We search 12 crystals of space group P-6 for an elastic constant C12 of 197.3 GPa, within 9.0 GPa, calculating one candidate at a time with MACE-MPA-0 in MACE 0.3.16. The following table gives each candidate with its mean nearest-neighbour distance, taken from earlier calculations.

```
candidate    mean nearest-neighbour distance (Å)
Ti3CrW2N6                                   1.99
TaNb5C6                                     2.16
CaHgGeSe3                                   2.65
Pd3Pt3Si2Ge                                 2.50
TaIr6SiGe                                   2.59
LaCeCl6                                     2.93
Nb5VN6                                      2.07
LiMgPt4                                     2.75
Ti3Co3Si2Ge                                 2.43
ZrTaN2                                      2.11
Ta3Ru3SiGe2                                 2.53
TaCo6SiGe                                   2.40
```

Since earlier results for crystals of space group P-6 mostly pair a larger mean nearest-neighbour distance with a lower elastic constant C12, the candidates are chosen accordingly.

We start with CaHgGeSe3, which gives 25.4 GPa. Below the target, the search moves to a smaller mean nearest-neighbour distance and takes Nb5VN6 (2.07 Å). This gives 242.5 GPa. From a straight line through the two latest results, the target corresponds to a mean nearest-neighbour distance of roughly 2.19 Å. Among the remaining crystals, TaNb5C6 (2.16 Å) is closest. Its result is 216.4 GPa. This is too high, so a crystal with a larger mean nearest-neighbour distance is next: Ti3Co3Si2Ge, with a mean nearest-neighbour distance of 2.43 Å. It gives 121.8 GPa. The result falls short of the target. The next candidate therefore has a smaller mean nearest-neighbour distance: TaCo6SiGe (2.40 Å), which gives 193.2 GPa. This crystal satisfies the tolerance and is the one looked for, and the search concludes after five runs.